### Adjusting biaxial strain in the (001) plane to reach a target density for SiGe (P2_1/m)

This section describes a search for the biaxial strain in the (001) plane at which the calculated density of SiGe (P2_1/m) equals 3.637 g/cm³ within 0.010 g/cm³. All runs used PBE as implemented in GPAW. Runs are available at -2.4, -1.2, 0, +1.2 and +2.4 % and at no other settings.

Starting at -2.4 %, we obtain 3.925 g/cm³. Because stretching a crystal usually lowers its density, a result that is too high points towards 0 %. The calculation at that setting gives 3.785 g/cm³. A straight line through the last two runs reaches the target at about +2.5 %. The nearest available setting is +2.4 %, which gives 3.644 g/cm³. With the target of 3.637 g/cm³ now matched within the tolerance, the search ends after three runs.